Picking one of the sheets that contain lead by its electron affinity

We have 8 sheets that contain lead to choose from. We want one with an electron affinity of 5.78 eV, give or take 0.09 eV. Each candidate is calculated in turn with LDA in VASP. The table below lists the band gap for every candidate, taken from earlier calculations.

```
candidate,band gap (eV)
TaVPbS6,0.5
PbIBr,2.2
PbBi2Te4,0.9
TiPbBr6,1.4
MgPb2O3,2.7
PbBr2,2.6
PbI2,2.4
PbS,1.5
```

Earlier results for sheets that contain lead show that those with a larger band gap mostly have a smaller electron affinity. We use this to guide the choice.

First candidate: PbIBr. Its electron affinity is 4.30 eV. That is too low. So next we pick a crystal with a smaller band gap: TiPbBr6, at 1.4 eV. It gives 5.37 eV. Using a straight line through the last two results, we aim for a band gap near 1.1 eV. The best match left is PbBi2Te4, at 0.9 eV. It gives 4.59 eV. The result for PbBi2Te4 moved away from the target. That goes against the rule of thumb. So the band gap is not all that counts. The search goes on. We are below the target. So we look for a smaller band gap. TaVPbS6, at 0.5 eV, gives 5.78 eV. It meets the target within the tolerance. We have found our crystal.